Among 11 crystals of space group Cc, which one has a band gap of 1.96 eV? The tolerance is 0.10 eV. Candidates are calculated one after another with PBE in VASP.

The following table gives the mean atomic mass of all candidates. These values were available before the search.

```
candidate  mean atomic mass (u)
YAlO3                        33
SiGeSnS6                     46
ZrHf3N2                     109
Mg2SiGeO6                    25
CuAgAsS3                     57
SiGeSnO6                     35
Mg2GeSnO6                    34
Ca2YNbO6                     36
HfSi2N4                      42
Hf3MoN2                     110
CsGaTeS                      91
```

Earlier results for crystals of space group Cc show that those with a higher mean atomic mass mostly have a smaller band gap. This trend guides the choice of candidates.

1. We start with Mg2SiGeO6. The calculation gives 3.45 eV.
2. The value is above the target. The next candidate needs a higher mean atomic mass. CuAgAsS3 has 57 u and gives 0.00 eV.
3. The value is below the target. The next candidate needs a lower mean atomic mass. YAlO3 has 33 u and gives 3.77 eV.
4. A straight line through the last two results puts the target at a mean atomic mass of about 45 u. Of the crystals left, SiGeSnS6 comes nearest with 46 u, and it gives 1.66 eV.
5. The target is estimated at a mean atomic mass of about 44 u by a straight line through the last two points, and HfSi2N4, with 42 u, is the closest remaining choice. It gives 1.89 eV.

This matches the target of 1.96 eV within the tolerance. It is the crystal that was sought.